The question is at which pressure the density of Mg2Sn (antifluorite) reaches 3.75 g/cm³, within 0.01 g/cm³. We answer it with MACE-MPA-0 calculations in MACE 0.3.16. The available runs are at 0, 1, 2 and 3 GPa only.

The first calculation is at 2 GPa, and it gives 3.72 g/cm³.

So far the result is too low. The physics helps here: pressure raises the density. Following that, we run 3 GPa and obtain 3.79 g/cm³. 2 GPa and 3 GPa are neighbouring settings, and the target of 3.75 g/cm³ lies between their results. Neither result is within the tolerance, though. The closer one is 2 GPa, at 3.72 g/cm³. A straight line between the two results reaches 3.75 g/cm³ at about 2.4 GPa.